Calculations with SevenNet-l3i5 in SevenNet are used to search 12 crystals that contain antimony for one with an estimated Vickers hardness of 5.51 GPa, within 0.10 GPa. Only one candidate is calculated at a time.

For each candidate, the formation energy has been calculated previously. These values are collected in the table.

```
candidate           formation energy (eV/atom)
Ga3In2Sb5 (C2)                           -0.13
GaAlSb2 (Pmc2_1)                         -0.15
AlIn4SbAs4 (Cm)                          -0.25
AlGa4SbP4 (Cm)                           -0.37
Al2GaInSbP3 (P1)                         -0.36
AlGa4SbAs2P2 (Cm)                        -0.35
GaIn3Sb4 (P-43m)                         -0.12
B4SbP3 (Amm2)                            -0.18
Ga5SbAs3P (R3m)                          -0.30
Ga2InSb3 (Cmc2_1)                        -0.13
In3SbP2 (I-4m2)                          -0.17
In6SbAs2P3 (P-4m2)                       -0.21
```

For crystals that contain antimony, earlier results indicate that the estimated Vickers hardness is mostly lower where the formation energy is higher. This trend is used in choosing the next candidate.

The first candidate is In6SbAs2P3, and its estimated Vickers hardness is found to be 3.68 GPa. The value lies below the target. A candidate with a lower formation energy is therefore needed, and AlIn4SbAs4, with -0.25 eV/atom, is calculated, giving 3.19 GPa. Against expectation, AlIn4SbAs4 has taken the search further from the target. Thus the formation energy alone does not decide the outcome, and further candidates must be tried. A value below the target calls for a crystal with a lower formation energy. The choice falls on Ga5SbAs3P (-0.30 eV/atom), which yields 4.37 GPa. If the last two results are joined by a straight line, the target corresponds to a formation energy of roughly -0.35 eV/atom. Among those not yet calculated, AlGa4SbAs2P2 (-0.35 eV/atom) is nearest, and the result is 4.96 GPa. This is too low, so a crystal with a lower formation energy is taken next: AlGa4SbP4, whose formation energy is -0.37 eV/atom. It gives 5.44 GPa. This crystal is therefore the one sought, and the search is ended.